Finding, among crystals that contain tantalum, a crystal that meets a required density

We seek, among 13 crystals that contain tantalum, a crystal with a density of 10.394 g/cm³ to within 0.300 g/cm³. Each candidate is calculated in turn with SevenNet-0, using SevenNet 0.13.0.

The table below lists the mean atomic mass, already known, for each of the candidates.

```
candidate	structure	mean atomic mass (u)
Na3LiTa4O12	R32	49.6
Ba2TaRuO6	Fm-3m	65.3
HfTiTaNbN4	P2	69.5
TaNbW2	P4/mmm	160.4
ScTa2AlO8	Imm2	46.8
TaNbW2	P2/m	160.4
TaMo3CN3	P3m1	65.4
RbLiTa2O6	Amm2	55.0
Ta5NbC6	C2/m	89.1
Ta6In5	P6_3/mmc	150.9
Sr2HfTaO6	I4/m	63.1
TaNbMo4	F-43m	109.6
TaNbSe5	I4mm	95.5
```

For crystals that contain tantalum, earlier results suggest a simple guide: a higher mean atomic mass usually comes with a higher density. The choice of candidates follows this rule.

1. For the first candidate, TaNbSe5, the density is found to be 3.894 g/cm³.
2. The value is below the target, and the next candidate is therefore TaNbW2 (P4/mmm), whose mean atomic mass of 160.4 u is higher. Its result is 15.595 g/cm³.
3. Since the result exceeds the target, we turn to a lower mean atomic mass and take TaNbMo4, with 109.6 u, which gives 10.486 g/cm³.

With this value inside the tolerance, the crystal in question has been found.